For a set of 12 crystals that contain germanium, the task is to find one with a maximum zone-centre phonon frequency without LO shift of 233.0 cm⁻¹, within 30.0 cm⁻¹. Candidates are calculated one by one with PBEsol in VASP.

Earlier calculations give the following values of mean nearest-neighbour distance for the candidates.

<table>
<tr><th>candidate</th><th>mean nearest-neighbour distance (Å)</th></tr>
<tr><td>Zn2GeSnN4 (Pc)</td><td>1.9455</td></tr>
<tr><td>Mg2SiGeO6 (R3)</td><td>1.8533</td></tr>
<tr><td>HfSiGe2O8 (Pmmm)</td><td>1.8818</td></tr>
<tr><td>TiGeO3 (P4mm)</td><td>1.9055</td></tr>
<tr><td>NiPtGe (P4/nmm)</td><td>2.3859</td></tr>
<tr><td>Si4GeSn (I-4m2)</td><td>2.4135</td></tr>
<tr><td>SiGe4SnN8 (R3m)</td><td>1.9294</td></tr>
<tr><td>Co3NiSi3Ge (R3)</td><td>2.3163</td></tr>
<tr><td>Mg2Ge (antifluorite)</td><td>2.7538</td></tr>
<tr><td>Ta3Si5Ge (C2)</td><td>2.5647</td></tr>
<tr><td>In4GeBi2Te (I-42m)</td><td>2.7360</td></tr>
<tr><td>GeSn3Se4 (R3m)</td><td>2.7910</td></tr>
</table>

The choice was guided by earlier results for crystals that contain germanium, among which those with a larger mean nearest-neighbour distance mostly have a lower maximum zone-centre phonon frequency without LO shift.

The first calculation, for Co3NiSi3Ge, gives 420.8 cm⁻¹. Because this is too high, we move to a larger mean nearest-neighbour distance and calculate Ta3Si5Ge, whose mean nearest-neighbour distance is 2.5647 Å. This gives 406.9 cm⁻¹. This is too high, so a crystal with a larger mean nearest-neighbour distance is next: GeSn3Se4, whose mean nearest-neighbour distance is 2.7910 Å. It gives 147.5 cm⁻¹. A straight line through the last two results suggests a mean nearest-neighbour distance near 2.7164 Å. Of those remaining, In4GeBi2Te (2.7360 Å) is closest, and it gives 214.4 cm⁻¹. In4GeBi2Te reaches the target with 214.4 cm⁻¹, and the search stops after four runs.